### Finding the pressure that gives AlRh (CsCl type) a target volume per atom

We want the volume per atom of AlRh (CsCl type) to come to 13.084 Å³, give or take 0.030 Å³, and we look for the pressure that does this. Each run is an r2SCAN calculation in GPAW. Only 0, 2.5, 5, 7.5 and 10 GPa can be chosen as settings for a run.

Our first calculation is at 10 GPa. It gives 12.798 Å³.

So far the result is too low. We know that pressure lowers the volume per atom, and this tells us which side to move to. The next setting is 5 GPa, and it gives 13.064 Å³.

That is within the tolerance, and the search ends here.